Among 8 point defects in crystals that contain nitrogen, we look for one whose defect formation energy comes to 9.990 eV, allowing 0.200 eV. The defect formation energy is obtained with LDA in SIESTA, candidate by candidate.

As a starting point, the outward shift of the neighbours of each candidate is taken from earlier calculations and shown in the table.

```
candidate  crystal structure                                                                              defect  mean outward shift of neighbours (Å)
Si3N4                  I-43d                                                        Si vacancy, cell of 27 atoms                                 0.104
Li4IN                   R-3m                                                         I vacancy, cell of 23 atoms                                -0.104
Cu3N               ReO3 type                                                         N vacancy, cell of 31 atoms                                -0.109
Li3N                  P6/mmm  Li vacancy (2-fold site), +1% biaxial strain in the (0001) plane, cell of 31 atoms                                 0.046
Al4In2P5N                 Cm                                    P-on-Al antisite (site 3 of 4), cell of 24 atoms                                -0.043
ZrIN                    R-3m                                                        Zr vacancy, cell of 23 atoms                                 0.180
InN                rock salt                                                        In vacancy, cell of 31 atoms                                 0.154
SiGe5N8                 R-3m                                          N vacancy (next to 4 Ge), cell of 27 atoms                                -0.030
```

Within point defects in crystals that contain nitrogen, earlier results show the defect formation energy mostly rising as the outward shift of the neighbours does, so that a larger outward shift of the neighbours points to a higher defect formation energy. This guides the selection.

The first candidate is the N vacancy in Cu3N, whose defect formation energy comes out at 2.088 eV.

Since the value falls short of the target, the search moves to the In vacancy in InN, whose outward shift of the neighbours of 0.154 Å is larger. Its result is 4.242 eV.

The result lies below the target. The next candidate therefore has a larger outward shift of the neighbours, namely the Zr vacancy in ZrIN at 0.180 Å, and gives 9.924 eV.

With this result inside the tolerance, the search among the crystals stops here.